The following question is considered: which of 9 crystals that contain phosphorus has a maximum zone-centre phonon frequency without LO shift of 460.9 cm⁻¹, within 20.0 cm⁻¹? The maximum zone-centre phonon frequency without LO shift is obtained with PBE+D3 in CP2K, one candidate after another.

Values of the mean nearest-neighbour distance are available from earlier calculations for all candidates and are summarised in the following table.

| candidate | structure | mean nearest-neighbour distance (Å) |
|---|---|---|
| GaBPN | P-6m2 | 1.852 |
| In3AsP2 | P3m1 | 2.585 |
| AlIn3As3P | P3m1 | 2.550 |
| Bi4PIO4 | C2/m | 2.455 |
| In2BP3 | I-4m2 | 2.321 |
| Ba2SbPO6 | Fm-3m | 2.057 |
| Bi4PBrO4 | C2/m | 2.440 |
| SrPbPI | Pmm2 | 2.895 |
| In4SbAs2P | P-42m | 2.654 |

For crystals that contain phosphorus, a larger mean nearest-neighbour distance has mostly been found to go with a lower maximum zone-centre phonon frequency without LO shift in earlier results, and the choice of the next candidate is guided accordingly.

The search begins with In3AsP2, and its maximum zone-centre phonon frequency without LO shift is found to be 318.8 cm⁻¹. Since the value falls short of the target, a candidate with a smaller mean nearest-neighbour distance is chosen, namely Bi4PBrO4 (2.440 Å). The calculation yields 467.2 cm⁻¹. This crystal meets the target of 460.9 cm⁻¹ within the tolerance and is thus the one that was sought. The search required two runs.